Screening films that contain tantalum by work function

This section looks for a work function of 4.50 eV among 13 films that contain tantalum, with a tolerance of 0.04 eV. Calculations use PBEsol in GPAW and are done one by one.

Earlier calculations give the mean nearest-neighbour distance for each candidate. These values are listed below.

```
candidate          crystal structure                     film  mean nearest-neighbour distance (Å)
HfTaSi2(11-20)                  R-3m                    7.3 Å                                2.526
TaNb2C3(001)                  I4/mmm                   20.0 Å                                2.180
Ta2VC3(001)                     Immm                    9.2 Å                                2.115
Ta3Si2Ge2Sn2(001)                  –  13 Å, Sn at the surface                                2.610
TaSiGe(001)                       C2                    6.7 Å                                2.609
Ta2AsP(010)                     Imm2                   10.2 Å                                2.515
TaGeAs(0001)                       –   9 Å, As at the surface                                2.637
TaGe2(001)                      Fddd                    4.4 Å                                2.619
ZrTa2W3Si3(010)                    –   9 Å, Zr at the surface                                2.537
ZrTa2C3(001)                  I4/mmm                    6.8 Å                                2.187
TaNbW(001)                         –  14 Å, Nb at the surface                                2.744
Ta2NbC3(100)                    C2/m                   20.0 Å                                2.176
Ta9Ga4B2(100)                      –   10 Å, B at the surface                                2.437
```

For films that contain tantalum, a larger mean nearest-neighbour distance mostly goes with a larger work function. The choice of candidate follows this. Ta2VC3(001) is calculated first. The work function is 4.05 eV. The value is below the target, so we pick a larger mean nearest-neighbour distance. Ta9Ga4B2(100) has 2.437 Å and gives 4.29 eV. A linear estimate from the last two results gives a mean nearest-neighbour distance of about 2.719 Å. The closest remaining candidate is TaNbW(001) (2.744 Å), which gives 4.74 eV. From a straight line through the last two points, the target lies near a mean nearest-neighbour distance of 2.580 Å. We take TaSiGe(001), at 2.609 Å, and get 4.31 eV. A straight line through the last two results puts the target at a mean nearest-neighbour distance of about 2.669 Å. Of those left, TaGeAs(0001) is nearest, with 2.637 Å. It gives 4.48 eV. This crystal matches the target. No further candidates are needed.